**A search by surface energy among films that contain indium**

Search among 8 films that contain indium for a surface energy of 1.2 J/m², within 0.1 J/m². Each surface energy is calculated separately, with MACE-MPA-0 in MACE. Each candidate has a known mean nearest-neighbour distance from earlier work. The values are these:

```
candidate           crystal structure    film  mean nearest-neighbour distance (Å)
Ga2In3As2P3(11-20)                R3m   4.1 Å                                 2.46
GaInTeSe(100)                      C2   8.4 Å                                 2.65
In2Ni3Au(100)                    I4mm   3.9 Å                                 2.49
GaInO3(0001)                      R-3  18.8 Å                                 2.01
AlIn4SbP4(010)                     Cm   6.3 Å                                 2.50
Ga4InP5(11-20)                    R3m   3.9 Å                                 2.33
In3SbAs2(11-20)                  P3m1   4.4 Å                                 2.66
In4CoAu(11-20)                   R-3m   9.1 Å                                 2.66
```

Earlier results for films that contain indium show a trend. Those with a larger mean nearest-neighbour distance mostly have a lower surface energy. This guides the choice.

The first candidate is Ga4InP5(11-20). Its surface energy comes out at 0.6 J/m². Since the result is too low, the next candidate has a smaller mean nearest-neighbour distance. This is GaInO3(0001), with 2.01 Å. Its result: 1.2 J/m². The tolerance is met, so this is the crystal we wanted.